## Search over biaxial strain in the (100) plane for a target density of CdHg2S3 (Cm)

The aim is a density of 6.81 g/cm³ for CdHg2S3 (Cm), within 0.01 g/cm³, and the biaxial strain in the (100) plane needed for it is determined by calculation (PBEsol, VASP). The choice of setting is confined to -3, -2, -1 and 0 %, as runs cannot be performed anywhere else.

A first run was made at -3 %, giving 6.89 g/cm³.

The result so far is too high. Given that stretching a crystal usually lowers its density, the appropriate next setting is -1 %, and the value obtained with it is 6.75 g/cm³.

The linear estimate based on the last two runs is about -1.9 %. Since -2 % is the nearest available setting, it was chosen, giving 6.82 g/cm³.

This agrees with the target of 6.81 g/cm³ within the tolerance. The search is therefore completed, after three runs.